The task is to find the pressure at which Nb2Ag2Se3O3 (R3) has a density of 6.456 g/cm³, to within 0.060 g/cm³. I use SevenNet-l3i5 in SevenNet for the runs. In this workflow I am limited to the settings 0, 4, 8 and 16 GPa.

I start at 0 GPa, which gives 5.986 g/cm³. At this point the result was too low. It is known that pressure raises the density, so the next run used 8 GPa and gave 6.751 g/cm³. A linear estimate from the last two runs puts the target near 4.9 GPa, so I run at 4 GPa, the closest setting available. It gives 6.434 g/cm³. This result is close enough to the target of 6.456 g/cm³, and I end the search after three runs.